Calculations with PBEsol in VASP were run to find the pressure that brought the density of TaSbO5 (I4mm) to 5.093 g/cm³ within 0.050 g/cm³. The available runs covered 0, 5, 10 and 20 GPa, and nothing in between or beyond.

The first run, at 10 GPa, gave 5.290 g/cm³. It was known that pressure raises the density. As the current value was too high, the search moved to 5 GPa, which gave 5.086 g/cm³. This satisfied the target value, 5.093 g/cm³, within the tolerance. The search was stopped after two runs.